Matching a target effective hole mass within crystals that contain lead

Goal: among 8 crystals that contain lead, find one whose effective hole mass is 0.20 mₑ, allowing 0.05 mₑ either way. We run mBJ in VASP for one candidate at a time. These calculations start from structures that had already been relaxed with r2SCAN+rVV10.

The table below lists the band gap for each candidate, as found in earlier calculations.

```
candidate  structure  band gap (eV)
CdPbSe2           Cm            0.7
PbS             Cmcm            1.6
GeSnPb2F8       P4mm            4.3
SnPb2O4           P1            2.4
ZnPbSe2           Cm            1.2
Sn5PbO8          P-1            1.5
HgPbSe2           Cm            1.1
MgPbSe2           Cm            1.2
```

For crystals that contain lead, earlier results suggest that the band gap and the effective hole mass tend to rise together: a larger band gap mostly means a larger effective hole mass. That guides which candidate to try.

Starting with ZnPbSe2, we get 0.35 mₑ. To bring the value down, we choose a crystal with a smaller band gap, namely HgPbSe2 (1.1 eV). The result is 0.60 mₑ. HgPbSe2 does not follow the rule of thumb: its result moved away from the target. So the band gap is not everything, and we continue. To bring the value down, we choose a crystal with a smaller band gap, namely CdPbSe2 (0.7 eV). The result is 0.22 mₑ. This crystal meets the target of 0.20 mₑ within the tolerance, and the search ends.